The question is which of 13 crystals that contain silicon has a shear modulus of 57.55 GPa, within 4.00 GPa. The shear modulus is calculated with AM05 in SIESTA 5.4.2, one candidate at a time. For each candidate, the volume per atom is known from previous calculations:

```
candidate	structure	volume per atom (Å³)
ZnSiN2	P3m1	10.5
LiAlSi	half-Heusler	17.3
Si3Sn	P-4m2	23.6
NbNiSi	half-Heusler	14.7
Mg2SiSnO6	Cm	11.9
VCoSi	half-Heusler	12.9
SiGeO4	F-43m	19.4
OsSi	P2_13	13.3
CoSi	P2_13	10.5
Si3Ge	P-4m2	21.0
TiSiO4	I-4m2	10.1
RuSi	P2_13	12.9
SiO2	rutile	7.9
```

Among crystals that contain silicon, a larger volume per atom has mostly gone with a lower shear modulus in earlier results. That guided the choice here.

ZnSiN2 comes first. The calculation gives 94.78 GPa. The result is above the target, so I took NbNiSi, with a larger volume per atom of 14.7 Å³. It gives 79.39 GPa. The last two results give a linear estimate of about 20.7 Å³ for the volume per atom. Among the remaining candidates, Si3Ge is nearest at 21.0 Å³. It gives 58.05 GPa. So this crystal is the one that was wanted, and no further candidates need to be checked.